The task is to find the pressure at which the density of states near the Fermi level of CoRuMo4 (R-3m) reaches 1.27 states/eV per atom, within 0.01 states/eV per atom. LDA calculations in SIESTA provide the answer. We can run calculations only at 0, 1.5, 3 and 6 GPa.

A first calculation at 1.5 GPa returns 1.35 states/eV per atom. The value exceeds the target. A single run gives no direction, so we try 6 GPa next and get 1.26 states/eV per atom. The result lies within the tolerance, which ends the search after two runs.